This section determines the share of O replaced by N that brings the distance to the site's neighbours of ZrHfO4 (P-4m2) to 2.4094 Å, to within 0.0050 Å, using LDA as implemented in the unnamed code. Calculations are available only at the settings 0, 3.12, 6.25 and 12.5 %.

A first calculation at 6.25 % gives a value of 2.4257 Å. Since the result is too high and its dependence on the setting is not yet known, a second calculation is made at 3.12 %, giving 2.4217 Å. The last run came closer but fell short, so the setting is moved further, to 0 %. This gives 2.4076 Å. Since this value is within the tolerance of the target value, no further runs are needed. Exactly 2.4094 Å would correspond, by interpolation between the runs, to about 0.40 %.